For Ca (fcc), where does the density of states near the Fermi level hit 1.24 states/eV per atom, to within 0.01 states/eV per atom, as we vary the pressure? We find out with PBE in GPAW 26.7.0. Keep in mind, though, that runs are possible at 0, 1, 2 and 4 GPa and nowhere in between.

Our opening run at 0 GPa yields 1.31 states/eV per atom. The first run lay at the limit of the available settings, and its value is too high. Of the settings left, 1 GPa is taken next. The result is 1.28 states/eV per atom.

A straight line through the last two runs reaches the target at about 2.3 GPa. The nearest setting we can use is 2 GPa, and it gives 1.24 states/eV per atom. That result is within the tolerance, and the search ends.